**Finding the strain along [1-100] under uniaxial stress that gives SiC (R3m) a desired volume per atom**

The aim here is to find the strain along [1-100] under uniaxial stress at which SiC (R3m) has a volume per atom of 10.24 Å³ to within 0.01 Å³. We address this with EDIP in LAMMPS. Runs are available at -2.4, -1.6, -0.8 and 0 % and at no other settings.

The first run, at -1.6 %, gives 10.28 Å³. The value so far is too high. Since stretching a crystal usually gives it more volume, the next run moved to -2.4 %, which gave 10.24 Å³. This meets the target of 10.24 Å³ within the tolerance, which concludes the search.